PBEsol calculations in VASP 6.6.1 locate the pressure that gives Al4GaInN6 (P3m1) a minimum direct gap of 1.51 eV, within 0.01 eV. The setup permits calculations at 0, 2.5, 5, 7.5 and 10 GPa and at no other settings.

Starting at 0 GPa, the result is 1.41 eV.
The first run takes the outermost setting and undershoots the target. With settings available on one side only, 2.5 GPa comes next and produces 1.44 eV.
The straight line through the two latest runs hits the target at about 8.3 GPa. We take 7.5 GPa, the nearest setting, and obtain 1.49 eV.
From the last two runs, a linear estimate gives about 9.5 GPa. The closest setting is 10 GPa, and it gives 1.51 eV.
The result lies within the tolerance, which ends the search after four runs.

The runs described above appear below in chronological order.

| pressure (GPa) | minimum direct gap (eV) |
|---|---|
| 0 | 1.41 |
| 2.5 | 1.44 |
| 7.5 | 1.49 |
| 10 | 1.51 |